We search 10 films with (11-20) faces that contain silicon for an ionisation energy of 3.7 eV, within 0.1 eV, calculating one candidate at a time with PBE in CP2K. For each candidate, the mean nearest-neighbour distance is already known from previous calculations:

```
candidate          crystal structure                    film  mean nearest-neighbour distance (Å)
Si3Ge2C(11-20)                  P3m1                   3.6 Å                                2.093
SrAl2Si2(11-20)                    –  8 Å, Sr at the surface                                2.604
SiGeSn3C3(11-20)                 R3m                   3.6 Å                                1.938
SiGe2Pb(11-20)                  P3m1                   8.3 Å                                2.504
Si2GeC(11-20)                   P3m1                   6.9 Å                                2.002
CaSiGe(11-20)                    R3m                   9.8 Å                                2.624
SiSn2C(11-20)                   P3m1                   7.8 Å                                2.282
Si4GeC(11-20)                   P3m1                   3.6 Å                                2.054
SiGe2C(11-20)                   P3m1                   7.2 Å                                2.072
SrCaAl4Si4(11-20)                  –  8 Å, Ca at the surface                                2.596
```

Previous work on films with (11-20) faces that contain silicon shows that their mean nearest-neighbour distances and ionisation energies mostly move in opposite directions, which guides the selection.

1. The first candidate is SiSn2C(11-20), with an ionisation energy of 4.8 eV.
2. This is too high, so a crystal with a larger mean nearest-neighbour distance is next: SrAl2Si2(11-20), with 2.604 Å. It gives 3.7 eV.

That settles the search: this crystal is the one wanted.